Dependence of the maximum zone-centre phonon frequency without LO shift of PbSe (rock salt) on the pressure

At what pressure does the maximum zone-centre phonon frequency without LO shift of PbSe (rock salt) come to 80 cm⁻¹, within 2 cm⁻¹? To find out, calculations were run with PBEsol in Quantum ESPRESSO. Calculations are available only at the settings 0, 2, 4 and 6 GPa.

At 0 GPa, the first calculation yields 49 cm⁻¹. The result of the first run, made at an end of the range, is too low. Only settings on one side are left, and 2 GPa comes next, giving 67 cm⁻¹.

A straight line through the last two runs reaches the target at about 3.4 GPa. The nearest available setting is 4 GPa, which gives 80 cm⁻¹. Since this value is within the tolerance of the target value, no further runs are needed.